The work function of NbMoS4 (single layer) depends on the biaxial strain in its plane. We seek the setting that gives 6.221 eV, within 0.004 eV, using calculations with r2SCAN in VASP. Calculations are available only at the following settings: 0, +1, +2 and +4 %.

At 0 %, the initial run gives 6.182 eV. The first run was placed at one end of the range of settings, and its result came out too low. Only settings on one side are left to try, so the search moves to +1 %, which gives 6.202 eV.

From a linear estimate based on the last two runs, the target should be reached at about +2.0 %. The run at +2 %, the nearest possible setting, gives 6.223 eV. The result therefore meets the target within the tolerance. In total, three runs were needed.